The search covers 10 crystals of 5 elements, with an effective electron mass of 0.297 mₑ, within 0.030 mₑ, as the aim. One candidate at a time is calculated with PBE in VASP. The band gap of each candidate, known from earlier calculations, is listed below.

\begin{tabular}{lrr}
\hline
candidate & structure & band gap (eV) \\
\hline
Na3Ta2AgSb2O12 & R3 & 2.044 \\
MgZnCdS2O & Cmc2\_1 & 1.143 \\
Cs2Y2Cd2TeSe5 & Amm2 & 1.940 \\
CsRbP2H4O8 & Pm & 5.045 \\
Y2AlGa3In2N8 & Pm & 0.920 \\
YSc2Ga2InN6 & C2 & 1.701 \\
BaLiBiTeO6 & F-43m & 1.570 \\
NaLi2ZrCuSe4 & P-42m & 2.072 \\
ZnBeCd3Te4Se & C222 & 0.869 \\
NaLaZrHfO6 & I-4 & 3.802 \\
\hline
\end{tabular}

Among crystals of 5 elements, a larger band gap has mostly come with a larger effective electron mass in earlier results, which guides the selection.

The calculation for Na3Ta2AgSb2O12, taken first, yields 0.469 mₑ. Since the result is too high, BaLiBiTeO6 is taken next, with its smaller band gap of 1.570 eV. It gives 0.308 mₑ. The crystal sought is thus found, its value meeting the target of 0.297 mₑ within the tolerance.